The task is to find the pressure that brings the lattice parameter a of ScTaGe2O6 (Fm-3m) to 8.0401 Å within 0.0100 Å. To this end, calculations were performed with PBE in Quantum ESPRESSO. The runs are restricted to 0, 4, 8, 12 and 16 GPa, and no other settings are available.

The initial run was made at 4 GPa and produced 7.9828 Å. The value obtained so far is too low. Since pressure usually shortens the lattice parameters, the next run was made at 0 GPa, which gives 8.0458 Å.

The result is within the tolerance, so no further runs are required. An interpolation between the runs indicates that a value of exactly 8.0401 Å corresponds to roughly 0.36 GPa.